We searched for the thickness of a film with (11-20) faces that brought the mean nearest-neighbour distance of LiGaO2 (R-3m) to 1.968 Å, within 0.003 Å, using SevenNet-0 calculations performed with SevenNet 0.13.0. The grid of settings comprised 4.4, 5.8, 7.3 and 8.7 Å only.

At 7.3 Å, the initial calculation yielded 1.952 Å. A second run was needed to determine the direction, because the value was too low. At 8.7 Å it gave 1.967 Å. This was within the tolerance, and the search ended.